**Finding the pressure that gives Ba2ZrSnO6 (Fm-3m) a chosen density**

The question here is which pressure sets the density of Ba2ZrSnO6 (Fm-3m) to 6.82 g/cm³, within 0.01 g/cm³, and we answer it with PBEsol calculations in the unnamed code. The available settings are 0, 1.5, 3 and 4.5 GPa, and no others.

Our first run uses 0 GPa and returns 6.75 g/cm³. So far the result is too low, and pressure raises the density. The search therefore continues with 1.5 GPa and obtains 6.82 g/cm³. With this value inside the tolerance, no further run is needed.